## Screening crystals of space group I-4 for a given band gap

Which of 9 crystals of space group I-4 has a band gap of 1.6 eV, within 0.1 eV? The band gap is calculated with PBE in VASP, one candidate at a time.

For each candidate, the mean nearest-neighbour distance is known from earlier work. The table collects these results.

| candidate | mean nearest-neighbour distance (Å) |
|---|---|
| BeCdSi2P4 | 2.2754 |
| Si5PbN8 | 1.7691 |
| MgTiCu2Te4 | 2.6401 |
| SnCO4 | 1.5035 |
| AlPO4 | 1.5733 |
| Ga2CdTe4 | 2.7011 |
| BaCaTiSnO6 | 2.1258 |
| Sc2CdO4 | 2.0287 |
| ZrHfGeSnO8 | 1.9441 |

Earlier work on crystals of space group I-4 shows a trend. A larger mean nearest-neighbour distance mostly comes with a smaller band gap. The next candidate is chosen with this in mind.

MgTiCu2Te4 is calculated first. It gives 0.5 eV. This is too low. So a crystal with a smaller mean nearest-neighbour distance is next: BeCdSi2P4, with a mean nearest-neighbour distance of 2.2754 Å. It gives 1.4 eV. A straight line through the last two results puts the target at a mean nearest-neighbour distance of about 2.1944 Å. Of the crystals left, BaCaTiSnO6 comes nearest, with 2.1258 Å. It gives 2.7 eV. The search aimed at 1.6 eV. From the results and the guiding rule, the mean nearest-neighbour distance of the wanted crystal should fall between 2.1258 Å and 2.2754 Å. No untried candidate lies there. The value for BeCdSi2P4, 1.4 eV, came closest. The search therefore ended without a result.